We want to find the pressure at which the lattice parameter b of Hf2TiVO8 (Pmm2) reaches 3.913 Å, within 0.001 Å. We answer this with calculations using SevenNet-l3i5 in SevenNet. Only the following settings are possible for the runs: 0, 1.5, 3 and 4.5 GPa.

At 1.5 GPa, the first run gives 3.932 Å. The value so far is too high. We know that pressure usually shortens the lattice parameters. So the next run used 4.5 GPa. It gave 3.913 Å. This is within the tolerance of the target, so the search ends.